This page records a search for the biaxial strain in the (0001) plane that brings the mean nearest-neighbour distance of AlP (wurtzite) to 2.3825 Å (tolerance 0.0020 Å), using GFN1-xTB in tblite 0.8.0. Runs are possible at -2.25, -1.5, -0.75 and 0 % and at no other settings.

I started at -0.75 %, which gives 2.3949 Å. The result so far is too high. Since stretching a crystal usually moves its atoms apart, I moved to -1.5 %, which gives 2.3836 Å. The target of 2.3825 Å is met within the tolerance, and the search stops.